This search varies the pressure for HfC (rock salt). The target elastic constant C11 is 662.1 GPa, within 5.0 GPa. Each run is a calculation with PBEsol in VASP 6.6.1. The choice of setting is limited to 0, 4, 8 and 12 GPa.

Start at 0 GPa. The run gives 556.3 GPa. Run 1 was at an end of the available range. The value was too low. The search continues on the one remaining side. Setting 8 GPa gives 627.2 GPa. A linear estimate from the last two runs gives about 11.9 GPa. The run is made at 12 GPa, the nearest setting. Result: 661.8 GPa. This is close enough. The search stops.